ZrN (rock salt): finding the strain along [001] under uniaxial stress that gives a chosen volume per atom

For ZrN (rock salt), the volume per atom depends on the strain along [001] under uniaxial stress. Runs with SevenNet-l3i5 in SevenNet are used to find where it equals 12.28 Å³, within 0.01 Å³. The settings open to calculation are -2.4, -1.6, -0.8 and 0 %.

We begin at -0.8 %. The result is 12.23 Å³. The current value is too low. Since stretching a crystal usually gives it more volume, the setting should move accordingly. The next run uses 0 %. Its value is 12.28 Å³. The result falls within the tolerance around the target. The search is complete after two runs.